Target for this series: a mean nearest-neighbour distance of 2.9248 Å for La2AlAs3 (P-6m2), within 0.0010 Å, by adjusting the pressure. Calculations are done with PBE in CP2K. Calculations could be carried out only at the following settings: 0, 0.5, 1, 1.5 and 2 GPa.

Starting at 0 GPa, the calculation yielded 2.9529 Å. It is known that pressure usually brings the atoms closer together. As the present value is too high, the search moved to 0.5 GPa, which gave 2.9446 Å.

A linear estimate from the last two results places the target near 1.69 GPa. The run at 1.5 GPa, the closest setting available, gave 2.9291 Å. According to a linear estimate based on the last two runs, the target lies at about 1.78 GPa. The nearest possible setting is 2 GPa, and it gave 2.9217 Å. The target of 2.9248 Å is bracketed by the results for 1.5 GPa and 2 GPa, which are neighbours among the available settings. Both miss the tolerance, so no setting is accepted. The result for 2 GPa is the closest, at 2.9217 Å. By linear interpolation the target would be reached at about 1.79 GPa.